Goal: find the strain along a shortest lattice vector under uniaxial stress that gives ZrHfSe4 (single layer) a minimum direct gap of 1.13 eV, to within 0.01 eV. Method: HSE06 in VASP. The crystal structures were relaxed beforehand with LDA. Runs are possible only at 0, +1, +2 and +3 %.

The first run is at +1 %. It gives 1.07 eV.

The result lies below the target. To see which way to move, we run at +2 %. The value there is 1.10 eV.

The linear estimate from the last two runs is about +3.0 %. We take +3 %, the closest available setting. The result is 1.13 eV.

Close enough. The search stops after three runs.